Using PET-OMAD-S+D3(BJ) in UPET, we look for the share of As replaced by N that brings the shear modulus of BAs (zinc blende) to 134.71 GPa, with a tolerance of 3.00 GPa. The available settings are limited to 0, 25, 50, 75 and 100 %.

The first run, at 50 %, gives 140.23 GPa. Too high so far. To see which way the value moves, we make a second run at 75 %, which gives 214.69 GPa. We went in the wrong direction, so we turn around and calculate at 0 %. The result is 110.82 GPa. From a straight line through the previous two runs, the estimate is about 17 %. The next run is at 25 %, as near to it as we can get, giving 133.74 GPa. The result is close enough to the target, so we are done after four runs.

All the runs from this section are collected in the following table, in the order in which they were done.

```json
[
  {"share replaced (%)": 50, "shear modulus (GPa)": 140.23},
  {"share replaced (%)": 75, "shear modulus (GPa)": 214.69},
  {"share replaced (%)": 0, "shear modulus (GPa)": 110.82},
  {"share replaced (%)": 25, "shear modulus (GPa)": 133.74}
]
```